# Selecting from crystals of three elements by minimum direct gap

In this example we search 13 crystals of three elements for a minimum direct gap of 4.4 eV, allowing 0.2 eV, and we calculate the minimum direct gap of one candidate at a time with PBEsol in CP2K. All crystal structures had first been relaxed with LDA, and the calculations were then carried out on those structures. We already know the mean atomic mass of all the candidates, and it is given in the following table.

| candidate | mean atomic mass (u) |
|---|---|
| Ta3NbO10 (Pm) | 56.8 |
| WMoO6 (P6/mmm) | 47.0 |
| ZnSnO3 (R-3) | 46.4 |
| Si2GeN4 (Pm) | 26.4 |
| AlGa4P5 (R3m) | 46.1 |
| Ge5Te4S (Cm) | 90.6 |
| TaNbO5 (Pm) | 50.6 |
| Ga2AsP (P3m1) | 61.3 |
| Li8TiO6 (P6_3cm) | 13.3 |
| LuNbO4 (P-4m2) | 55.3 |
| Sr2CaF6 (P-3m1) | 36.6 |
| LaNbO4 (P-4m2) | 49.3 |
| ZnCd5Te6 (P3m1) | 116.1 |

Since earlier results for crystals of three elements mostly pair a higher mean atomic mass with a smaller minimum direct gap, we can use the mean atomic mass to steer the search among these candidates.

Our first choice is LaNbO4, for which we obtain 1.9 eV. To raise the result, a candidate with a lower mean atomic mass is selected: Li8TiO6 (13.3 u), giving 4.4 eV. Since this is within the tolerance of the target, this crystal is the one we were looking for.